Steering the density of ZrSnPb2O6 (Amm2) with the biaxial strain in the (001) plane

This search looks for the biaxial strain in the (001) plane that gives ZrSnPb2O6 (Amm2) a density of 8.282 g/cm³, within 0.020 g/cm³. Each run is a calculation with PBEsol in VASP. The calculations could be run only at -2, -1, 0, +1 and +2 %.

The first run, at 0 %, gives 8.503 g/cm³.

A known effect guides the next step: stretching a crystal usually lowers its density. The value so far is too high. So the search moves to +2 %. That run gives 8.294 g/cm³. This meets the target closely enough, and the search ends.